### Search over biaxial strain in the (001) plane for the density of VCrNi8 (P4/m)

Which biaxial strain in the (001) plane brings the density of VCrNi8 (P4/m) to 8.647 g/cm³, within 0.010 g/cm³? SevenNet-0 calculations in SevenNet are made at several settings to find out. Runs are available only at -2.4, -1.2, 0, +1.2 and +2.4 %.

Starting at 0 % gives a value of 8.699 g/cm³.

It is known that stretching a crystal usually lowers its density. The value so far being too high, +1.2 % was chosen next and gave 8.652 g/cm³. The target is reached at +1.2 %, with 8.652 g/cm³. In total, two runs were needed.